Among 13 crystals with the fluorite structure, which one reaches a minimum optical phonon frequency of 1167 cm⁻¹, within 40 cm⁻¹? We calculate the minimum optical phonon frequency with PBEsol in VASP 6.6.1, candidate by candidate. Earlier calculations give the volume per atom of each candidate. The table lists these values.

```json
[
  {"candidate": "HfCl2", "volume per atom (Å³)": 19.152},
  {"candidate": "ZrH2", "volume per atom (Å³)": 9.006},
  {"candidate": "LaH2", "volume per atom (Å³)": 14.570},
  {"candidate": "AuSb2", "volume per atom (Å³)": 25.871},
  {"candidate": "CrH2", "volume per atom (Å³)": 5.512},
  {"candidate": "TiBr2", "volume per atom (Å³)": 23.075},
  {"candidate": "TiH2", "volume per atom (Å³)": 6.983},
  {"candidate": "CaBr2", "volume per atom (Å³)": 29.157},
  {"candidate": "LuBr2", "volume per atom (Å³)": 26.030},
  {"candidate": "NiRu2", "volume per atom (Å³)": 14.081},
  {"candidate": "TiF2", "volume per atom (Å³)": 11.039},
  {"candidate": "ErH2", "volume per atom (Å³)": 11.364},
  {"candidate": "TiCl2", "volume per atom (Å³)": 19.106}
]
```

Earlier results on crystals with the fluorite structure help here. Where the volume per atom is larger, the minimum optical phonon frequency is mostly lower. The next candidate is chosen on this basis. We calculate ZrH2 first. Its minimum optical phonon frequency is 1084 cm⁻¹. The last result is too low. So the next candidate has a smaller volume per atom: TiH2, at 6.983 Å³. It gives 1162 cm⁻¹. This crystal is the one sought. The search took two runs.